The volume per atom of Cu2ZnSnS4 (I-4) depends on the isotropic strain. Which isotropic strain gives 20.6 Å³, within 0.1 Å³? LDA calculations in the unnamed code are used to find out. Runs are available only at 0, +1.5, +2.25 and +3 %.

Starting at 0 % gives 18.8 Å³. So far the value is too low. The search moves to +2.25 % because a stretched lattice has more volume per atom. Result: 20.1 Å³. The last two runs, joined by a straight line, point to about +3.12 %. The closest available setting is +3 %, which gives 20.6 Å³. This meets the target of 20.6 Å³. No further runs.